Calculations with r2SCAN in the unnamed code are used to determine the pressure at which the density of TaN (rock salt) comes to 15.30 g/cm³, within a tolerance of 0.02 g/cm³. In answering it, we can draw only on calculations at 0, 2.5, 5 and 7.5 GPa, the settings at which runs are possible.

We begin at 0 GPa, where the calculation yields 15.24 g/cm³.

The result up to this point is too low. It is known that pressure raises the density, so the setting has to be shifted accordingly, and with 2.5 GPa the calculation gives 15.34 g/cm³. No available setting reaches the target. The two neighbouring settings 0 GPa and 2.5 GPa bracket 15.30 g/cm³, yet both results miss it by more than the tolerance. Of these, 2.5 GPa comes closest with 15.34 g/cm³, and a linear interpolation places the target at about 1.5 GPa.